Target: a Fermi velocity of 9.84 ×10⁵ m/s for ZrN (rock salt), within 0.01 ×10⁵ m/s. The setting varied is biaxial strain in the (111) plane, and each run uses r2SCAN-L in VASP 6.6.1. Runs can be performed only at -2.4, -1.6, -0.8 and 0 %.

First run: 9.90 ×10⁵ m/s at -0.8 %.

Too high, but a single run cannot show which way to go. A second run at -1.6 % gives 9.84 ×10⁵ m/s. The result is close enough to the target, and no further runs are needed.